Setting the strain normal to the plane of MgSn5O6 (P4mm) by biaxial strain in the (001) plane

This search finds the biaxial strain in the (001) plane that gives MgSn5O6 (P4mm) a strain normal to the plane of -1.275 %, within 0.300 %. Each run is a MACE-MPA-0+D3(BJ) calculation in MACE. Only the settings -2, -1, +1 and +2 % can be computed.

At +2 %, the first run yields -3.323 %. The value so far is too low. Since a crystal that is stretched in a plane usually gets thinner across it, the next run uses +1 %, which gives -1.369 %. The value falls within the tolerance, and no further runs are needed.